We search 13 oxygen-doped crystals for one with a change in volume per atom of 0.6 %, allowing 0.1 % either way. Each candidate is calculated on its own, with PBEsol in VASP.

Here is the distance to the site's neighbours for each candidate, as found in earlier calculations:

```
candidate   crystal structure                     defect  mean distance to neighbours (Å)
Ga6PN5                   P3m1  O-doped, cell of 36 atoms                             2.06
TaFeB                   P-62m  O-doped, cell of 27 atoms                             2.12
Sc3Ga2N5                 C2/m  O-doped, cell of 30 atoms                             2.25
Hf2Ti2CN3              P4/mmm  O-doped, cell of 32 atoms                             2.30
Al5InN6                  P3m1  O-doped, cell of 48 atoms                             1.98
NbC                 rock salt  O-doped, cell of 32 atoms                             2.36
Al2InAsP2                P3m1  O-doped, cell of 24 atoms                             2.22
CaN2                   I4/mmm  O-doped, cell of 24 atoms                             1.48
AlGaPN                     Pm  O-doped, cell of 32 atoms                             2.19
GaN                  wurtzite  O-doped, cell of 36 atoms                             2.02
Ga2PN                    P3m1  O-doped, cell of 32 atoms                             2.15
Al2Ga3InN6               P3m1  O-doped, cell of 36 atoms                             2.09
Zr2HfNbN4               P-6m2  O-doped, cell of 32 atoms                             2.29
```

Earlier results for oxygen-doped crystals show that those with a larger distance to the site's neighbours mostly have a smaller change in volume per atom. We use this to guide our choice. For O-doped Al2InAsP2, the first one we try, the change in volume per atom is -3.4 %. The value is below the target. We move to a smaller distance to the site's neighbours and pick O-doped CaN2, with 1.48 Å, which gives 1.9 %. To bring the value down, we go to a crystal with a larger distance to the site's neighbours: O-doped Al5InN6, at 1.98 Å. This gives 0.5 %. So this is the crystal we were looking for, and the search stops here after three runs.